### Looking for a target band gap among crystals of space group Amm2

The goal: among 10 crystals of space group Amm2, find a band gap of 2.47 eV. Within 0.10 eV is fine. The band gap comes from PW91, run in GPAW 26.7.0, candidate by candidate. Before these runs, the structures had already been relaxed, using PBE. Here's the mean atomic mass of each candidate. That part is known already.

| candidate | mean atomic mass (u) |
|---|---|
| Zn4SeS3 | 54.58 |
| Cu4SeS | 60.87 |
| Y2Re4SiGeC2 | 104.74 |
| Na4SeS | 33.83 |
| Ag4SeS | 90.42 |
| Hf3WO8 | 70.61 |
| Au4SeS | 149.82 |
| SrPbBi4O8 | 89.91 |
| ZrGeO3 | 42.37 |
| KLaHf2O6 | 63.10 |

Earlier results for crystals of space group Amm2 show a pattern. Those with a higher mean atomic mass mostly have a smaller band gap. We use that to pick the next candidate.

For Au4SeS, the band gap is 0.24 eV. That's our starting point. The value is too low, so we move to a lower mean atomic mass. We take SrPbBi4O8 (89.91 u) and get 1.00 eV. That's below the target. We go for a lower mean atomic mass: ZrGeO3, with 42.37 u. Result: 2.53 eV. That matches 2.47 eV. This is the one. It took three runs.